Which of 10 crystals of space group R3m had a minimum optical phonon frequency of 46 cm⁻¹, within 5 cm⁻¹? To find out, we calculated the minimum optical phonon frequency of one candidate at a time, using PET-OMat-S+D3(BJ) in UPET.

We began by looking up the mean nearest-neighbour distance of each candidate, which earlier calculations had already provided. These values are collected here.

| candidate | mean nearest-neighbour distance (Å) |
|---|---|
| GaBiTe2Se | 2.8836 |
| MoTeSe | 2.5945 |
| ZnBe3Te2S2 | 2.2548 |
| Al5BiSb4 | 2.6713 |
| ScSb3Te3Se3 | 2.8767 |
| In2O3 | 2.1395 |
| Al2O3 | 1.8709 |
| Al2Ga2InP5 | 2.3712 |
| Ga2O3 | 1.9596 |
| Ga4In3As7 | 2.4994 |

Our choice was guided by earlier results for crystals of space group R3m. In those, a larger mean nearest-neighbour distance had mostly come with a lower minimum optical phonon frequency. As the first candidate we took Al2O3. The result was 227 cm⁻¹. We were above the target. Following the rule of thumb, we tried ScSb3Te3Se3, whose mean nearest-neighbour distance of 2.8767 Å is larger. The result was 22 cm⁻¹. The last two results defined a straight line, which met the target at a mean nearest-neighbour distance of about 2.7589 Å. We chose Al5BiSb4 (2.6713 Å) as the closest match and obtained 31 cm⁻¹. We drew a straight line through the last two results. It reached the target at a mean nearest-neighbour distance of about 2.3290 Å, so we took Al2Ga2InP5, the closest remaining candidate at 2.3712 Å. It gave 46 cm⁻¹. Its result fell within the tolerance of the target, and we ended the search after four runs.